We look for a crystal among 11 crystals of space group P6/mmm that contain sulfur with a density of 5.900 g/cm³. A result within 0.200 g/cm³ counts. Each candidate is calculated on its own with PBE in the unnamed code. The following table lists the mean atomic mass of the candidates, which is already known.

```
candidate	mean atomic mass (u)
Au2TeS3	103.0
Bi2S	150.0
Ge3Te2S	84.2
Sb2S	91.9
RbAgS2	64.4
GaSi3S2	36.3
Mo2S	74.7
Sc2GaS	47.9
MgCdS4	44.2
Zn2S	54.3
Hf2SeS3	88.7
```

For crystals of space group P6/mmm that contain sulfur, earlier results show that the mean atomic mass and the density mostly rise together. So a higher mean atomic mass points to a higher density. I chose candidates with this in mind.

For GaSi3S2, the first candidate, we get 2.550 g/cm³.

Since the result is too low, we look for a higher mean atomic mass. Hf2SeS3 has 88.7 u. Its result is 4.486 g/cm³.

The value is too low, so the next crystal needs a higher mean atomic mass. We try Au2TeS3 (103.0 u) and get 8.899 g/cm³.

From the last two results, a straight line suggests a mean atomic mass near 93.3 u. We take Sb2S, whose mean atomic mass is 91.9 u. The result is 5.784 g/cm³.

This is within the tolerance of the target. So this is the crystal we were looking for.